To find the pressure at which Ta2O5 (Pmmn) had a lattice parameter c of 3.8792 Å, within 0.0030 Å, a series of SevenNet-0 calculations was run in SevenNet. Only the settings 0, 3, 6 and 12 GPa were available for the runs.

The search began at 0 GPa, which gave 3.8980 Å.

At this stage the result was too high. It is known that pressure usually shortens the lattice parameters, so the search moved to 3 GPa. There the value was 3.8782 Å. This met the target within the tolerance, which concluded the search.